For NbMo3Se8 (Pmm2), the share of Mo replaced by W that gives a lattice parameter b of 12.876 Å, within 0.004 Å, is sought with r2SCAN+D3(BJ) calculations in VASP 6.6.1. Runs can be made at 0, 33.3, 66.7 and 100 % and at no other settings.

At 0 %, the result is 12.855 Å. The first run used the extreme setting and gave a value that is too low, so only settings on one side remain. The next is 33.3 %, which gives 12.876 Å. That meets the target of 12.876 Å within tolerance. The search stops here, after two runs.